We require the share of Se replaced by Te that brings the lattice parameter a of ZnHgSe2 (P3m1) to 4.2758 Å (tolerance 0.0300 Å). Runs were made with UPET at the PET-MAD-S 1.6 level. For this study, calculations are possible at 0, 16.7, 66.7, 83.3 and 100 % and at no other setting.

At 83.3 % the result is 4.4067 Å. Too high, and the direction is not yet known, so a second point was taken at 66.7 %, giving 4.3644 Å. On a linear estimate the target lies at roughly 32 %, so the next run was at 16.7 %. It gives 4.2239 Å. No setting meets the tolerance. The target of 4.2758 Å lies between the results for 16.7 % and 66.7 %, which are neighbouring settings, but neither is close enough. The nearer is 16.7 %, at 4.2239 Å. A straight line between the two results reaches the target at about 35 %.